# Biaxial strain in the (010) plane required for a given density in SiGeSn2O8 (Cmm2)

At what biaxial strain in the (010) plane does the density of SiGeSn2O8 (Cmm2) come to 6.370 g/cm³, within 0.020 g/cm³? Calculations with rigid-ion Morse in LAMMPS 22 Jul 2025 answer this. Results are available solely for -1.5, 0, +1.5 and +3 %.

Run one, at 0 %, gives 6.231 g/cm³.

The result is too low, and because stretching a crystal usually lowers its density, the correction points toward −1.5 %. The run there gives 6.362 g/cm³. This meets the target of 6.370 g/cm³: at −1.5 % the value is 6.362 g/cm³, after two runs.